For Al (fcc), the shear strain between [001] and [110] is changed until the mean nearest-neighbour distance is 2.8144 Å, within 0.0020 Å. All runs are done with r2SCAN+D4 in the unnamed plane-wave code. Only the values 0, +1.12, +2.25 and +3.38 % can be sampled in the calculations.

The search begins at +3.38 %, which gives 2.7795 Å. Run one used the outermost setting, and the value came out too low. The remaining settings are all on one side. The search moved to +2.25 %. This run gave 2.7907 Å. A straight line through the last two runs reaches the target at about -0.1 %. The nearest available setting is 0 %, which gives 2.8130 Å. This value is close enough to the target. The search is complete after three runs.

All runs described above are listed below in the order they were made.

| strain (%) | mean nearest-neighbour distance (Å) |
|---|---|
| 3.38 | 2.7795 |
| 2.25 | 2.7907 |
| 0 | 2.8130 |